For SiC (wurtzite), at which biaxial strain in the (0001) plane does the density come to 3.254 g/cm³ within 0.009 g/cm³? This is settled by r2SCAN calculations in GPAW. Runs can only be done at -1.5, -0.75, 0, +0.75 and +1.5 %. Nothing in between is available.

Starting at 0 %, the result is 3.205 g/cm³. Because stretching a crystal usually lowers its density, and the current value is too low, -1.5 % is the setting to try next. It gives 3.295 g/cm³. On a straight line through the last two results, the target would lie at about -0.82 %. The nearest setting to hand is -0.75 %. It gives 3.250 g/cm³. That is within the tolerance of the target, so the search stops here after three runs.